The aim was to find, among 14 crystals of space group P-3m1, one whose density is 12.6 g/cm³ to within 0.4 g/cm³, calculating candidates one after another with r2SCAN in VASP. The candidates and their known mean atomic mass are as follows.

| candidate | mean atomic mass (u) |
|---|---|
| Ag3Bi2PSe6 | 103.86 |
| Ba3Sc2HfO9 | 54.96 |
| Hf2As2S | 107.78 |
| CaMg2Bi2 | 101.33 |
| Cr3NiSb4 | 87.72 |
| Ga3Te2S | 82.74 |
| Ag2Au3Pd4Sn3 | 132.37 |
| In3Te2S | 105.29 |
| MgCd2Se2S | 73.19 |
| Nb4W5 | 143.42 |
| MnCdSe2 | 81.32 |
| SrCa2N2 | 39.16 |
| Zn2SnTe2Se | 97.27 |
| Rb2ZnNiCl6 | 50.77 |

In earlier results for crystals of space group P-3m1, the density was mostly higher where the mean atomic mass was higher. The search uses this as a guide.

The search began with Cr3NiSb4, with a result of 7.2 g/cm³. This is too low, so we turned to a crystal with a higher mean atomic mass: Nb4W5, whose mean atomic mass is 143.42 u, gives 14.2 g/cm³. A linear estimate from the last two results points to a mean atomic mass of about 130.69 u. Among those left, Ag2Au3Pd4Sn3 (132.37 u) is closest, with a result of 12.4 g/cm³. That is close enough to the target, 12.6 g/cm³, and the search ends with this crystal after three runs.